Finding the shear strain between [0001] and [1-100] at which Zn (hcp) has the desired minimum optical phonon frequency

This search concerns Zn (hcp): which shear strain between [0001] and [1-100] brings its minimum optical phonon frequency to 62.3 cm⁻¹, within 0.8 cm⁻¹? Each run is a calculation with PBE in GPAW. Only the settings 0, +2.25, +4.5 and +6.75 % are available for runs.

The first run, at 0 %, gives 67.9 cm⁻¹. Since the first run was made at an extreme setting and returned a value that was too high, the search can continue in one direction only. The next run used +2.25 % and gave 66.8 cm⁻¹. The last step did not go far enough. Continuing to +6.75 % gives 59.9 cm⁻¹. A straight line through the last two runs reaches the target at about +5.2 %. The nearest setting available is +4.5 %, which gives 64.0 cm⁻¹. Result: no setting found. The target (62.3 cm⁻¹) lies between the values from +4.5 % and +6.75 %, two neighbouring settings, and both miss the tolerance. The closest value is 64.0 cm⁻¹, from +4.5 %. A linear estimate between them gives about +5.4 %.

A summary of the runs, in the sequence in which they were made, is given below.

| strain (%) | min. optical phonon at Γ (cm⁻¹) |
|---|---|
| 0 | 67.9 |
| 2.25 | 66.8 |
| 6.75 | 59.9 |
| 4.5 | 64.0 |